Goal: find, among 15 crystals of four elements, a crystal whose Young's modulus is 175 GPa give or take 7 GPa. Method: MACE-MPA-0, code: MACE, one crystal per run.

For each candidate, the volume per atom is known from earlier calculations and is given in the following table.

| candidate | volume per atom (Å³) |
|---|---|
| ScGaCu2O4 (P-6m2) | 12.39 |
| TiCdSeO2 (P4/mmm) | 15.98 |
| Al5Ni2Cu2Ir (Cm) | 14.04 |
| Mg2SiGeO6 (C2/m) | 8.93 |
| TiCdNiCu (P4mm) | 15.07 |
| MnFeNiPt (P4/mmm) | 13.25 |
| Al3In3Co2Au2 (Pm) | 17.86 |
| TaV4CN4 (P3m1) | 9.38 |
| NbVCS (R3m) | 12.85 |
| CdCu2SnO4 (P-3m1) | 14.98 |
| Co2PtRuSi8 (Pmmm) | 14.25 |
| MgZn2TeS2 (Imm2) | 24.30 |
| Sr2GaSbO6 (P4/mmm) | 12.89 |
| SrCaHf2O6 (Pmm2) | 14.15 |
| SiGeSn2O8 (Pmmn) | 10.70 |

A useful guide for crystals of four elements: in earlier results, a larger volume per atom mostly came with a lower Young's modulus. We choose candidates with this in mind.

Our first calculation is for TaV4CN4: 285 GPa. That is too high, so next we take a crystal with a larger volume per atom: TiCdNiCu, whose volume per atom is 15.07 Å³. It gives 106 GPa. A linear estimate from the last two results points to a volume per atom of about 12.88 Å³. The closest remaining candidate is Sr2GaSbO6, at 12.89 Å³. It gives 214 GPa. Fitting a straight line to the last two results gives an estimated volume per atom of 13.68 Å³. Al5Ni2Cu2Ir, at 14.04 Å³, is the best match left. It yields 176 GPa. This is within the tolerance, so the search ends with this crystal after four runs.